The aim is to find, among 13 crystals of three elements, one with a band gap of 3.079 eV, to within 0.200 eV. Candidates are calculated one after another with HSE06, using the unnamed code. The crystal structures were relaxed beforehand with PBE, a different method from the one used for these values. Each candidate's mean atomic mass is known beforehand:

```
candidate  structure  mean atomic mass (u)
Nb3Mo2N5        C2/m                    54
Al2SbAs         P3m1                    63
TaTeO           Cmmm                   108
Lu4Ti3O12        R-3                    54
MgPbS2        I4/mcm                    74
Sc5Ga3O12         R3                    31
Zr2GeO6         Immm                    39
Mn3SnN          R-3m                    60
NbFeO4         I-4m2                    35
InCuO2          P4mm                    53
MnIn2O4       spinel                    50
KSbO3            R-3                    42
In2PO5           P-1                    43
```

The choice is guided by a trend seen earlier for crystals of three elements. Those with a higher mean atomic mass mostly show a smaller band gap.

First calculated: Nb3Mo2N5, giving 0.000 eV. Since the value lies below the target, we take Sc5Ga3O12, whose mean atomic mass is lower at 31 u. Its result is 5.643 eV. A straight line through the last two results puts the target at a mean atomic mass of about 41 u. Of the crystals left, KSbO3 comes nearest, at 42 u, and gives 4.227 eV. From the last two results, a straight line meets the target at a mean atomic mass of roughly 51 u. Among those left, MnIn2O4 is nearest with 50 u, and its result is 2.150 eV. Through the last two results a straight line suggests a mean atomic mass near 46 u. In2PO5, at 43 u, is the nearest of the remaining candidates and gives 3.011 eV. This crystal is the one that was looked for, so the search stops here.